This section describes a search for the share of As replaced by P that brings the lattice parameter c of FeAs2 (Pnnm) to 2.878 Å, within a tolerance of 0.002 Å. All runs used PET-OMat-S in UPET 0.3.1. Runs could be performed only at 0, 6.25, 12.5 and 25 %.

At 25 %, the first calculation yields 2.841 Å. Because the first run was made at an extreme setting and its value came out too low, the search can move in one direction only. With 12.5 %, the result is 2.860 Å. The linear estimate based on the last two runs is about 0.7 %. At 0 %, the nearest setting available, the result is 2.878 Å. This is within the tolerance of the target, and the search ends here.

To make the procedure easier to follow, the runs described above are listed here in the order they were made.

| share replaced (%) | c (Å) |
|---|---|
| 25 | 2.841 |
| 12.5 | 2.860 |
| 0 | 2.878 |